It is to be found which of 9 crystals of space group P-1 reaches a lattice parameter c of 5.32 Å to within 0.07 Å. For this, CHGNet 0.3.0 calculations in the chgnet package are run on one candidate at a time.

The table below lists the known mean atomic mass of each candidate.

| candidate | mean atomic mass (u) |
|---|---|
| LiMnO2 | 23 |
| TaNbV2O8 | 42 |
| TaVO5 | 45 |
| AlCu | 45 |
| AlPbH2O2F3 | 36 |
| MnCuO2 | 38 |
| NaMnO2 | 27 |
| TaNb2VO8 | 45 |
| Al2Fe3Si3 | 38 |

Earlier results for crystals of space group P-1 show that those with a higher mean atomic mass mostly have a larger lattice parameter c. This trend is used to guide the choice of candidates. A first calculation was made for TaVO5, giving 6.68 Å. Since the result was too high, NaMnO2 was chosen next for its lower mean atomic mass of 27 u. A value of 5.61 Å was obtained. The last result lies above the target, which points to a crystal with a lower mean atomic mass. LiMnO2, at 23 u, produces 5.11 Å. At this stage the search is considered complete, with no crystal found. The results so far, read together with the search rule, point to a mean atomic mass between 23 u and 27 u. No untried candidate is located in that range. Of all the results, the one for LiMnO2 came closest, at 5.11 Å. The total effort amounted to three runs.